# Finding the pressure that gives KTaS3 (R3m) a chosen mean nearest-neighbour distance

The task is to find the pressure at which KTaS3 (R3m) has a mean nearest-neighbour distance of 2.4936 Å, within 0.0010 Å. Calculations with PBEsol, run in CP2K, provide the answer. The available runs cover 0, 2, 4 and 6 GPa and nothing in between.

At 0 GPa, the first calculation yields 2.5121 Å. The value so far is too high. Since pressure usually brings the atoms closer together, the next setting to try is 2 GPa, which gives 2.5033 Å. The last two results, joined by a straight line, suggest about 4.2 GPa. At 4 GPa, the nearest setting on offer, the value is 2.4933 Å. The value meets the target of 2.4936 Å within the tolerance. The search is complete after three runs.